The task is to pick from 15 crystals that contain lanthanum one whose formation energy is −0.7363 eV/atom, to within 0.1000 eV/atom. I run PBE calculations in VASP for one candidate after another.

For each candidate I already know the volume per atom from earlier calculations:

```
candidate	structure	volume per atom (Å³)
La2AlRuO6	P4/mmm	11.8
LaAl3Pd	I4mm	20.6
La2FeMoPb2	P-4m2	26.6
LaFeO3	R3m	12.4
LaPt5	P6/mmm	19.0
LaGaO3	cubic perovskite	12.0
La3Er2Mn2	C2/c	28.0
La3Cr3Bi4	I-4	28.4
KLaTaBiO6	P4mm	16.6
La2Mn13Fe4B2	C2/m	13.2
LaYCo10	Pmmm	14.2
RbLaZrHfO6	Cm	14.5
La2MgIn9	P-3m1	27.0
LaVB2	Pnma	15.7
La3Ge2N3O4	Immm	13.0
```

In earlier results for crystals that contain lanthanum, the formation energy is mostly higher when the volume per atom is larger. This tells me which candidate to try.

First I calculate KLaTaBiO6: −2.4512 eV/atom.

Since that falls short, I pick La2FeMoPb2, with the larger volume per atom of 26.6 Å³. Its result is 0.0445 eV/atom.

The value is too high, so the next candidate is LaAl3Pd, with a smaller volume per atom of 20.6 Å³. It yields −0.7170 eV/atom.

This crystal is the answer, and I need no further candidates.